**Screening crystals that contain scandium for a target transverse speed of sound**

Which of 9 crystals that contain scandium has a transverse speed of sound of 5.31 km/s, to within 0.10 km/s? We calculate the transverse speed of sound with PET-OMAD-S in UPET, one candidate at a time. We start from values of volume per atom that were already calculated for every candidate:

| candidate | structure | volume per atom (Å³) |
|---|---|---|
| Sc3GaInN5 | R3m | 11.1 |
| Sc2NiPd | Heusler | 16.4 |
| Sc3AgIr2 | P-3m1 | 17.0 |
| ScAlRh2 | P4/mmm | 14.5 |
| Sc2Ga2InN5 | C2/m | 10.8 |
| Sc5InN6 | P-3m1 | 11.4 |
| Sc2GaN3 | I4/mmm | 10.7 |
| Sc3SnB | Pm-3m | 19.5 |
| Sc2Al3Ga3N8 | Pm | 11.7 |

A useful guide comes from earlier results for crystals that contain scandium. Those with a larger volume per atom mostly have a lower transverse speed of sound, so we pick candidates with this in mind.

1. Starting with Sc2NiPd, we obtain 2.49 km/s.
2. Since we are below the target, we choose a crystal with a smaller volume per atom. Sc2GaN3, at 10.7 Å³, gives 5.33 km/s.

The search is finished, since this crystal comes close enough to 5.31 km/s. It took two runs.